Here the task was to find, among 10 crystals of space group I4/mmm, a crystal with a maximum zone-centre phonon frequency without LO shift of 781.7 cm⁻¹ (tolerance 20.0 cm⁻¹). We worked through them one by one with PET-OMat-S calculations in UPET 0.3.1.

Earlier calculations had already given us the mean nearest-neighbour distance of all the candidates. They are listed here.

| candidate | mean nearest-neighbour distance (Å) |
|---|---|
| Ta2VC3 | 2.148 |
| Zr2Nb3N5 | 2.226 |
| Sc2VS4Cl2 | 2.394 |
| Ga2TeS2 | 2.701 |
| Ag2Se | 2.792 |
| BaMg4 | 3.215 |
| PtRu4 | 2.632 |
| Ba2Cu3As2O2 | 2.383 |
| TiRu2CN2 | 2.056 |
| Ni4Sn2BiSb | 2.613 |

Earlier work on crystals of space group I4/mmm had shown that a larger mean nearest-neighbour distance mostly meant a lower maximum zone-centre phonon frequency without LO shift, so we chose accordingly.

We started with Ba2Cu3As2O2, which gave 384.1 cm⁻¹. That was too low, so the next crystal had a smaller mean nearest-neighbour distance. It was Ta2VC3, with 2.148 Å, and it gave 747.8 cm⁻¹. The linear estimate from the last two results gave a mean nearest-neighbour distance of about 2.126 Å for the target. Nearest among the rest was TiRu2CN2, at 2.056 Å, with a result of 784.3 cm⁻¹. That matched the target of 781.7 cm⁻¹, and the search ended after three runs.